This entry records a search among 10 crystals of four elements for one with an elastic constant C13 of 104 GPa, within 4 GPa. Candidates are calculated one after another with PET-OMAD-S+D3(BJ), using UPET. The formation energy of each candidate, known from earlier calculations, is listed below.

```
candidate,formation energy (eV/atom)
Mg4SiSn3N8 (P3m1),-0.5953
AlGaIn4P6 (P3m1),-0.2199
Y2GaInN4 (P-42m),-0.9107
RbMg2AsSe (I-4m2),-0.6747
MgZn2SeS2 (I-4m2),-0.9800
BiSb3Te2Se4 (R3m),-0.2495
YScGa2N4 (R-3m),-1.1339
AlBAsN (P-6m2),-0.1442
Mg2SiSnN4 (I-4),-0.9354
YSc2In2N5 (R3m),-1.2412
```

Among crystals of four elements, a higher formation energy has mostly gone with a lower elastic constant C13 in earlier results. The search uses this to pick the next candidate. The search starts with BiSb3Te2Se4, which gives 41 GPa. Too low, so Y2GaInN4 is chosen next for its lower formation energy of -0.9107 eV/atom. Its result is 107 GPa. With this result the crystal sought has been found, and the search ends.